Transverse speed of sound as a selection criterion within crystals that contain aluminium

We searched 12 crystals that contain aluminium for one with a transverse speed of sound of 2.92 km/s, to within 0.06 km/s. Candidates were calculated one after the other with PBEsol in the unnamed code. We list below the mean atomic mass of all candidates, which is known beforehand.

\begin{tabular}{lr}
\hline
candidate & mean atomic mass (u) \\
\hline
ScAlBi2O6 (P4/mmm) & 59 \\
Al2PN (P3m1) & 25 \\
Sc3AlN4 (P4/mmm) & 27 \\
AlCuPd2 (Pmmm) & 76 \\
Al4SnO8 (C2/m) & 27 \\
AlGaIn4N6 (P3m1) & 53 \\
Al5Sb3P2 (R3m) & 56 \\
TaAlCN (P3m1) & 58 \\
Al3Ga2InP6 (P31m) & 43 \\
NbAlRu2 (P4/mmm) & 81 \\
Al2CuRh (C2/m) & 55 \\
TaAlIr2 (P4/mmm) & 148 \\
\hline
\end{tabular}

Earlier results for crystals that contain aluminium show that those with a higher mean atomic mass mostly have a lower transverse speed of sound. We use this to guide the choice of candidates.

We started with NbAlRu2, which gives 3.55 km/s. The value lies above the target. A crystal with a higher mean atomic mass is therefore next: TaAlIr2, whose mean atomic mass is 148 u. It gives 2.91 km/s. The search is complete: this is the crystal being looked for.